### On the biaxial strain in the (001) plane required for a prescribed maximum atomic spin moment of MnCoNi6 (P4/mmm)

For MnCoNi6 (P4/mmm), the biaxial strain in the (001) plane is sought at which the maximum atomic spin moment comes to 3.194 μB, with a tolerance of 0.004 μB. The runs are PBE calculations performed in FLEUR. The crystal structures used here had previously been relaxed with PBEsol. Calculations can be carried out only at -1.6, -0.8, 0, +0.8 and +1.6 %.

At 0 %, the first calculation yields 3.169 μB. This is below the target. To establish which way the value changes, a second run is made at +0.8 %, with the result 3.188 μB. Since the last step moved towards the target without reaching it, the setting is advanced further, to +1.6 %, where the value is 3.206 μB. The search ends without a suitable setting. Although 3.194 μB lies between the results for the adjacent settings +0.8 % and +1.6 %, both fall outside the tolerance. The nearer result is that for +0.8 %, 3.188 μB, and a straight line between the two reaches the target at about +1.07 %.